### Screening crystals that contain tin for a chosen effective hole mass

The target is an effective hole mass of 0.595 mₑ, within 0.100 mₑ. The candidates are 13 crystals that contain tin. Each is calculated in turn with rev-vdW-DF2 in Quantum ESPRESSO 7.5.

Each candidate's minimum direct gap was calculated before. The values are listed here.

| candidate | structure | minimum direct gap (eV) |
|---|---|---|
| Sn3Se2S4 | C2/m | 0.90 |
| Ca3SnI8 | P3m1 | 2.20 |
| ZrSn4Se2S8 | P3m1 | 1.04 |
| SnPb2I6 | P3m1 | 1.93 |
| GeSnS4 | P-3m1 | 0.98 |
| Ca3SnCl8 | P3m1 | 2.88 |
| GeSnBi4Te8 | C2/m | 0.40 |
| V2Sn3O8 | C2 | 1.99 |
| CdSn3O4 | Cm | 0.98 |
| ZnSn3O4 | P4mm | 1.69 |
| SnS | Pnma | 0.95 |
| CdSn3O4 | P3m1 | 0.78 |
| Ca3SnBr8 | P3m1 | 2.46 |

We limit the rule to crystals that contain tin. For these, earlier results show that a larger minimum direct gap mostly means a larger effective hole mass. The next candidate is chosen accordingly. The search begins with ZnSn3O4. It gives 0.911 mₑ. This is too high. So a crystal with a smaller minimum direct gap comes next. That is ZrSn4Se2S8, with a minimum direct gap of 1.04 eV. It gives 0.596 mₑ. This crystal meets the target of 0.595 mₑ. The search stops here.